The objective is a lattice parameter a of 3.3095 Å for Ta (bcc), to within 0.0005 Å, by adjusting the share of Ta replaced by Nb. Each run is a PBE calculation in VASP 6.6.1. Only the following settings can be evaluated: 0, 25, 50, 75 and 100 %.

The search begins at 0 %, which gives 3.3197 Å. The first run used the setting at one end of the available range, and its result was too high. Only settings on one side therefore remain, and the next run uses 25 %. It gives 3.3163 Å. Drawing a straight line through the two most recent results gives an estimate of about 75 %. At 75 %, the nearest setting available, the value is 3.3119 Å. The last step went in the right direction but not far enough. The next run, at 100 %, gives 3.3093 Å. This is within the tolerance of the target, and the search ends. By interpolation between the runs, a value of exactly 3.3095 Å corresponds to about 98.1 %.